Screening films with (10-10) faces that contain nitrogen for a target electron affinity

Among 11 films with (10-10) faces that contain nitrogen, one with an electron affinity of 4.955 eV (tolerance 0.100 eV) is sought. Candidates are calculated one after the other with PBEsol in GPAW. Earlier calculations provide the band gap for every candidate, as summarised below.

| candidate | crystal structure | film | band gap (eV) |
|---|---|---|---|
| Sc2GaN3(10-10) | P-3m1 | 5.4 Å | 1.98 |
| InN(10-10) | wurtzite | 12.3 Å | 0.21 |
| Sc2InN3(10-10) | P-3m1 | 8.4 Å | 0.26 |
| AlIn5N6(10-10) | P31m | 15.6 Å | 0.51 |
| AlN(10-10) | wurtzite | 8.1 Å | 2.59 |
| ZrCdN2(10-10) | R-3m | 3.8 Å | 0.19 |
| Sc2Al3InN6(10-10) | P31m | 14.8 Å | 2.11 |
| Ca2HN(10-10) | P-3m1 | 15.0 Å | 0.63 |
| BN(10-10) | wurtzite | 11.0 Å | 3.77 |
| ScInN2(10-10) | R-3m | 3.8 Å | 0.42 |
| ScAlN2(10-10) | R-3m | 3.5 Å | 1.63 |

Earlier results for films with (10-10) faces that contain nitrogen show that those with a larger band gap mostly have a smaller electron affinity. This guides the choice of the next candidate.

For ScAlN2(10-10), the first crystal calculated, the result is 2.743 eV.

To bring the value up, we go to a smaller band gap. The candidate InN(10-10), at 0.21 eV, gives 4.984 eV.

This is the crystal that was looked for, so the search ends here.